## Selection of a crystal by band gap from crystals that contain lithium

This search looked for a crystal among 11 crystals that contain lithium whose band gap came to 1.39 eV within 0.10 eV, calculating each candidate in turn with PBE in CP2K. For all candidates, the mean atomic mass had been known in advance:

```
candidate   structure  mean atomic mass (u)
Li2YInO4        I-4m2                  35.2
Li2MnF6      P4_2/mnm                  20.3
CsLi6BiO6        R-3m                  34.3
Li2MgSn       Heusler                  39.2
Li6BiSb          R-3m                  46.5
LiMg2Tl       Heusler                  65.0
LiPd3      Cu3Au type                  81.5
LiZn            Fd-3m                  36.2
LiRhO2          Fd-3m                  35.5
LiGe2N3        Cmc2_1                  32.4
Li5PS4Cl2        Amm2                  22.1
```

For crystals that contain lithium, earlier results showed that the band gap was mostly smaller where the mean atomic mass was higher. The search made use of this. The first candidate was Li2YInO4, with a band gap of 2.37 eV. A result that high called for a higher mean atomic mass. The next candidate, Li6BiSb, with a mean atomic mass of 46.5 u, gave 0.47 eV. A straight line through the last two results put the target at a mean atomic mass of about 41.0 u. Of the remaining candidates, Li2MgSn (39.2 u) came nearest and gave 0.00 eV. Contrary to the rule of thumb, Li2MgSn gave a result further from the target. The mean atomic mass evidently did not decide everything, and the search continued. A result that low called for a lower mean atomic mass. The next candidate, LiRhO2, with a mean atomic mass of 35.5 u, gave 1.32 eV. The search ended with LiRhO2, whose result of 1.32 eV met the target. In total, four runs were made.